Which of 12 crystals that contain indium has a Young's modulus of 123.29 GPa, within 9.00 GPa? To answer this, the Young's modulus is calculated candidate by candidate at the r2SCAN level using the unnamed plane-wave code. The mean nearest-neighbour distance of each candidate, known from earlier calculations, is listed below.

| candidate | mean nearest-neighbour distance (Å) |
|---|---|
| In4Cu4TeSe3S4 (P1) | 2.3922 |
| Al3GaIn2Sb6 (P3m1) | 2.6991 |
| InAlN2 (P3m1) | 1.9698 |
| AlGaIn2O6 (Pm) | 1.9499 |
| MgZnIn4O8 (F-43m) | 2.0707 |
| Al2GaInP4 (Pm) | 2.3840 |
| GaIn3Sb4 (P-43m) | 2.7431 |
| Sc3Ga2InN6 (Cm) | 2.1815 |
| Ca2In2O5 (Pmm2) | 2.0776 |
| Al3InO6 (R-3) | 1.8877 |
| Li2In (Cmcm) | 2.8187 |
| Sc2InCu3O6 (C2/m) | 1.9031 |

In the case of crystals that contain indium, earlier work shows that a larger mean nearest-neighbour distance is largely associated with a lower Young's modulus, and the search is steered accordingly.

1. GaIn3Sb4 is calculated first and gives 59.25 GPa.
2. With the value too low, a smaller mean nearest-neighbour distance is sought, and Al2GaInP4 (2.3840 Å) is selected. It returns 117.33 GPa.

This crystal thus satisfies the target, and the search ends after two runs in total.